For InAgAu2Sn (P3m1), we search for the pressure at which the density equals 11.48 g/cm³ within 0.05 g/cm³. All runs use SevenNet-0 in SevenNet 0.13.0. Runs are possible at 0, 2, 4 and 6 GPa, and at no other setting.

A first run at 2 GPa returns 11.14 g/cm³. The current result is too low. We use the fact that pressure raises the density and choose 6 GPa as the next setting. This run gives 11.62 g/cm³. Through the last two results, a straight line hits the target near 4.8 GPa. At 4 GPa, the nearest setting we can use, we get 11.39 g/cm³. Between the neighbouring settings 4 GPa and 6 GPa the result passes the target 11.48 g/cm³, but neither run lands within the tolerance. Of the two, 4 GPa gives the closer value, 11.39 g/cm³. Interpolating linearly, we place the target at roughly 4.8 GPa.